Goal: a Sommerfeld coefficient of 0.403 mJ/(K²·mol of atoms), within 0.090 mJ/(K²·mol of atoms), among 12 crystals of space group P-3m1. Method PBEsol+DMFT, program w2dynamics, one crystal per run. Relaxation was done separately, with r2SCAN. The calculations assume a paramagnet at 600 K.

Quasiparticle mass enhancement for each candidate, from earlier calculations:

| candidate | mass enhancement |
|---|---|
| TiNbAlC | 1.09 |
| Ti2VC3 | 1.13 |
| ZrTiC2 | 1.02 |
| AlGaRh2 | 1.08 |
| Ba3CaRu2Se9 | 1.08 |
| ZrNbC2 | 1.04 |
| TiPdTe4 | 1.19 |
| Al3NiCu2 | 1.04 |
| Ti3SbO2 | 1.38 |
| Zr2VC3 | 1.14 |
| Al3NiRh2 | 1.17 |
| Ti3PO2 | 1.40 |

Earlier results for crystals of space group P-3m1 show that a larger quasiparticle mass enhancement mostly goes with a larger Sommerfeld coefficient. This guides the choice of candidates here.

1. Start with Al3NiRh2: 1.747 mJ/(K²·mol of atoms).
2. Too high, so the search moves to a smaller quasiparticle mass enhancement. ZrTiC2, with 1.02, gives 0.392 mJ/(K²·mol of atoms).

This crystal fits. No further candidates checked.